Dependence of the in-plane stress of ZrMoC2 (P4/mmm) on the biaxial strain in the (001) plane and choice of a working point

Target: an in-plane stress of -4.8 GPa for ZrMoC2 (P4/mmm), within 0.9 GPa, reached by adjusting the biaxial strain in the (001) plane. Method: PET-OMAD-S, in UPET 0.3.1. The possible settings for a run are limited to -1.5, -0.75, +0.75 and +1.5 %, so the answer has to be found among these values.

Starting at -1.5 %, the result is -9.8 GPa. So far the result is too low. It is known that more stretching needs more tensile stress. The search therefore continues with -0.75 %, and the calculation returns -4.7 GPa. With this the target of -4.8 GPa is met within the tolerance, and the search is complete. An exact value of -4.8 GPa would, by interpolation, lie at about -0.765 %.